Picking a crystal from crystals of three elements by its volume per atom

Which of these 10 crystals of three elements has a volume per atom of 9.556 Å³, within 0.600 Å³? I calculated the volume per atom with PET-MAD-S 1.6 in UPET, one candidate at a time.

The candidates, with their known mean atomic mass:

```
candidate          mean atomic mass (u)
GaAlN2 (Pmc2_1)                    31.2
HgSnSe2 (R-3m)                    119.3
Hf5GeN8 (Pm)                       76.9
Zr2TiN3 (P2_1/m)                   45.4
CaLaCd4 (F-43m)                   104.8
ScAlN2 (I4_1/amd)                  25.0
Nb2VN3 (Pmn2_1)                    46.5
LaTaO4 (P2/c)                      64.0
YFe2Si2 (I4/mmm)                   51.4
NbMoN2 (Imm2)                      54.2
```

Among crystals of three elements, a higher mean atomic mass has mostly gone with a larger volume per atom in earlier results, so I let that guide which candidate to try.

I started with NbMoN2, which gives 10.435 Å³. That is too high, so next is a crystal with a lower mean atomic mass: YFe2Si2, with 51.4 u. It gives 14.738 Å³. YFe2Si2 did not follow the rule of thumb and moved away from the target, so mean atomic mass alone does not decide it. The search goes on. To bring the value down I chose ScAlN2, with a lower mean atomic mass (25.0 u). It gives 9.885 Å³. This crystal is the match, and the search is finished after three runs.